A target band gap among crystals with the rock-salt structure

The aim is to find, among 14 crystals with the rock-salt structure, a crystal whose band gap comes to 7.06 eV within 0.20 eV. The band gap of one candidate at a time is calculated with G0W0@LDA in ABINIT 10.8.3. The calculations start from crystal structures that had previously been relaxed with r2SCAN. The following table lists the candidates together with their mean atomic masses, which were available beforehand.

```json
[
  {"candidate": "LiCl", "mean atomic mass (u)": 21.20},
  {"candidate": "SrSe", "mean atomic mass (u)": 83.30},
  {"candidate": "KI", "mean atomic mass (u)": 83.00},
  {"candidate": "SrTe", "mean atomic mass (u)": 107.61},
  {"candidate": "CaS", "mean atomic mass (u)": 36.07},
  {"candidate": "MgO", "mean atomic mass (u)": 20.15},
  {"candidate": "LiBr", "mean atomic mass (u)": 43.42},
  {"candidate": "InCl", "mean atomic mass (u)": 75.13},
  {"candidate": "BaO", "mean atomic mass (u)": 76.66},
  {"candidate": "RbI", "mean atomic mass (u)": 106.18},
  {"candidate": "PbSe", "mean atomic mass (u)": 143.09},
  {"candidate": "KBr", "mean atomic mass (u)": 59.50},
  {"candidate": "KCl", "mean atomic mass (u)": 37.27},
  {"candidate": "SrO", "mean atomic mass (u)": 51.81}
]
```

The choice of candidates followed a trend seen in earlier results for crystals with the rock-salt structure, where a higher mean atomic mass mostly comes with a smaller band gap. A first calculation, for InCl, returns 2.60 eV. That result is too low, so the next candidate is a crystal with a lower mean atomic mass: MgO, whose mean atomic mass is 20.15 u. It gives 7.67 eV. The last two results, joined by a straight line, point to a mean atomic mass of about 26.76 u. Since LiCl comes nearest among those left, with 21.20 u, it is calculated next and gives 8.97 eV. The result for LiCl moved away from the target, against the rule of thumb, which shows that the mean atomic mass is not all that matters. The search continues from here. Since the value lies above the target, the search moves to a higher mean atomic mass and takes SrO (51.81 u), which yields 5.36 eV. A straight line through the last two results puts the target at a mean atomic mass of about 37.40 u. Of the candidates left, KCl comes closest, with 37.27 u, and gives 8.12 eV. According to a linear estimate based on the last two results, a mean atomic mass of about 42.85 u should meet the target. Of the remaining candidates, LiBr lies closest at 43.42 u, and the calculation returns 7.22 eV. That result matches the target of 7.06 eV, so this crystal is the one that was sought.